## Adjusting strain along [001] under uniaxial stress to reach a target band gap in SiGe3O8 (C2/m)

For SiGe3O8 (C2/m), the strain along [001] under uniaxial stress is sought at which the band gap equals 3.233 eV to within 0.006 eV. The band gap is calculated with r2SCAN using VASP. Only the settings -2.4, -1.6, -0.8 and 0 % were available for the calculations.

Starting at 0 %, the calculation yielded 3.114 eV. Because the first run was made at the extreme setting and its result was too low, the search can proceed in one direction only. The run at -0.8 % followed and gave 3.142 eV.

The change was in the right direction but insufficient, so the setting was moved further, to -1.6 %. It gave 3.182 eV. According to a linear estimate based on the last two runs, the target lies at about -2.62 %. The nearest possible setting is -2.4 %, and it gave 3.230 eV. The target is thus met within the tolerance, and the search concludes.